Calculations with AM05 in Quantum ESPRESSO 7.5 are used to find the pressure that gives BaSe (rock salt) a density of 5.06 g/cm³, with a tolerance of 0.01 g/cm³. Runs are available at 0, 0.5, 1 and 2 GPa and at no intermediate or further settings.

At 0 GPa, the first calculation gives 5.00 g/cm³. It is known that pressure raises the density. With the current value too low, this points to 1 GPa as the next setting. The run gave 5.13 g/cm³. The straight line through the two most recent results crosses the target at about 0.46 GPa. At 0.5 GPa, the nearest setting available, the result is 5.07 g/cm³. At 0.5 GPa, the result of 5.07 g/cm³ meets the target of 5.06 g/cm³. In total three runs were needed.